# Screening crystals of four elements for a target effective electron mass

Which of 15 crystals of four elements has an effective electron mass of 0.56 mₑ, within 0.04 mₑ, is determined by calculating the effective electron mass of one candidate at a time with PBE in GPAW.

Earlier calculations give the following values of band gap for the candidates.

| candidate | structure | band gap (eV) |
|---|---|---|
| Na3YZnSe4 | P-43m | 1.4 |
| Cs2Ba2Br3Cl3 | P-4m2 | 4.1 |
| Mg6ZnCdSe8 | C2/m | 0.5 |
| Zr2SiGeO8 | Cmm2 | 2.5 |
| Cs2GaBSe6 | P2_1 | 1.7 |
| CsRbGe2Br6 | P4/mmm | 0.7 |
| Mg2Pb2TeSe3 | P3m1 | 1.5 |
| Cs2Pb2I3Cl3 | Pmm2 | 1.9 |
| Sr2HfSi2O8 | P4bm | 3.9 |
| AlGa5As4P2 | R3 | 0.7 |
| SiPbB2O6 | R-3 | 4.4 |
| Mg2ZrTiO6 | Amm2 | 3.1 |
| SrHfAl2O6 | Imm2 | 4.0 |
| HfSi2GeO8 | P3m1 | 3.7 |
| Al5GaInAs7 | Cm | 1.1 |

Earlier results for crystals of four elements show that those with a larger band gap mostly have a larger effective electron mass. This guides the choice of candidates. The search begins with SiPbB2O6, which gives 1.45 mₑ. This is above the target, so a crystal with a smaller band gap is taken next: Na3YZnSe4, with a band gap of 1.4 eV. It gives 0.57 mₑ. This lies within the tolerance, which identifies this crystal as the one sought.